The question is simple: for which share of Ni replaced by Co does the net spin moment per atom of Mg2Ni (P6_222) come to 0.08 μB, within a margin of 0.01 μB? Calculations with PBEsol in VASP 6.6.1 supply the answer. The calculations can only be run at a fixed set of settings, however: 33.3, 50, 83.3 and 100 %.

A first calculation at 83.3 % comes out at 0.24 μB.

The result lies above the target. To learn which way to move, we need a second point, so the next run is at 100 %. It comes out at 0.32 μB.

A straight line through the last two runs reaches the target at about 50 %. The nearest available setting is 50 %, which gives 0.12 μB.

The linear estimate from the two latest runs is about 40 %. Running at 33.3 %, the nearest possible setting, gives 0.08 μB.

That lies within the tolerance, and no further runs are needed.